So, for SiGeC14 (Imm2), we're looking for the biaxial strain in the (001) plane where the volume per atom comes out at 7.5 Å³, within 0.1 Å³. Each run is a PBE calculation in Quantum ESPRESSO. Our options for the calculation are -1.5, 0, +1.5 and +3 %. Any answer has to be one of these.

Starting with 0 %, the result is 7.1 Å³.

With the value too low, and given that stretching a crystal usually gives it more volume, the next setting to try is +1.5 %. It gives 7.3 Å³.

A linear estimate from the last two runs points to about +3.0 %. Taking the nearest available setting, +3 %, we get 7.5 Å³.

So we are within the tolerance of the target and can stop here.